Among 11 crystals with the Heusler structure, one with a minimum optical phonon frequency of 63.6 cm⁻¹, within 4.0 cm⁻¹, is sought. The minimum optical phonon frequency is obtained with SevenNet-l3i5 in SevenNet, one candidate per run. Known values of mean atomic mass for all candidates are listed here.

```
candidate,mean atomic mass (u)
MnNi2Si,50.10
FeRu2Sn,94.17
MnCo2Si,50.22
Li2InCd,60.28
AlFeCo2,50.17
Zn2FeSi,53.67
Ni2RuSn,84.29
VFeRu2,77.23
MnRu2Si,71.29
CoRu2Sn,94.95
NiCu2Bi,98.69
```

The candidates are crystals with the Heusler structure. For such crystals with the Heusler structure, earlier results link a higher mean atomic mass with a lower minimum optical phonon frequency in most cases. The choice relies on this link. For the first candidate, MnRu2Si, the minimum optical phonon frequency comes out as 158.1 cm⁻¹. Above target. Next is NiCu2Bi, chosen for its higher mean atomic mass (98.69 u), with the result 64.7 cm⁻¹. This is within the tolerance. The search ends after two runs with this crystal.